The volume per atom of MgZnAsF (P3m1) as a function of pressure

We searched for the pressure that brings the volume per atom of MgZnAsF (P3m1) to 18.22 Å³ within 0.10 Å³, calculating each setting with PBEsol in VASP. Calculations are available only at 0, 2, 4 and 6 GPa, so the answer is limited to these settings.

Starting at 0 GPa, we obtain 20.31 Å³.

The value so far is too high, and since pressure lowers the volume per atom, the next run moved to 4 GPa, which gave 18.82 Å³.

The last two runs, joined by a straight line, suggest roughly 5.6 GPa, and the nearest setting we could use, 6 GPa, yields 18.27 Å³.

The target, 18.22 Å³, is thus reached within the tolerance after three runs, and the search ends.